### Looking through point defects in crystals that contain selenium for a set change in volume per atom

Among 10 point defects in crystals that contain selenium, we look for a change in volume per atom of -0.770 %, within 0.100 %. Calculations with Stillinger-Weber in LAMMPS 22 Jul 2025 handle one candidate at a time. Each candidate's distance to the site's neighbours is already known from past calculations. The table gathers them in one place.

| candidate | crystal structure | defect | mean distance to neighbours (Å) |
|---|---|---|---|
| Cd8Te3Se5 | Cm | S-doped, cell of 32 atoms | 2.5849 |
| Zn3Cd2Te2Se3 | R3m | S-doped, cell of 30 atoms | 2.4315 |
| Cd6Se5S | P3m1 | Te-doped, cell of 36 atoms | 2.7409 |
| Cd4TeSe3 | Cm | S-doped, cell of 32 atoms | 2.5791 |
| Cd4Hg2SeS5 | Cm | Te-doped, cell of 36 atoms | 2.7238 |
| Hg2TeSe | R3m | Zn-doped, cell of 28 atoms | 2.5951 |
| Cd3Hg2SeS4 | I-4m2 | Zn-doped, cell of 30 atoms | 2.3992 |
| Cd4Te3Se | R3m | Hg-doped, cell of 32 atoms | 2.7375 |
| ZnCd7Se8 | P3m1 | Hg-doped, cell of 48 atoms | 2.6208 |
| Cd5Se2S3 | R3m | Te-doped, cell of 30 atoms | 2.7219 |

In earlier results for point defects in crystals that contain selenium, those with a larger distance to the site's neighbours mostly had a larger change in volume per atom. This rule shapes which candidate comes next. The search opens with Zn-doped Cd3Hg2SeS4. Its change in volume per atom is -1.391 %. That is too low, so the next candidate should have a larger distance to the site's neighbours. The choice is S-doped Zn3Cd2Te2Se3, whose distance to the site's neighbours is 2.4315 Å. It gives -0.809 %. This crystal matches -0.770 % closely enough. The search is over.